Finding the biaxial strain in the (001) plane that gives FeC5O5 (C2/c) a chosen volume per atom

Our task is to find the biaxial strain in the (001) plane for which the volume per atom of FeC5O5 (C2/c) comes to 15.58 Å³, allowing a deviation of 0.04 Å³. The calculations are done with PET-OMat-S+D3(BJ) in UPET 0.3.1. Keep in mind that the search is limited to the settings -2, -1, 0, +1 and +2 %, because runs can only be carried out at these.

We begin at 0 % and obtain 15.78 Å³. The result so far is too high. Since stretching a crystal usually gives it more volume, the next setting should lie on the side that corrects this, so we ran −2 %, which gave 15.43 Å³. A straight line through the last two runs reaches the target at about −1.1 %. The nearest available setting is −1 %, which gives 15.61 Å³. This meets the target within the tolerance, and the search stops here. All together, three runs were made.

All runs mentioned so far appear below, listed in the order they were made.

```
strain (%)  volume per atom (Å³)
0                          15.78
−2                         15.43
−1                         15.61
```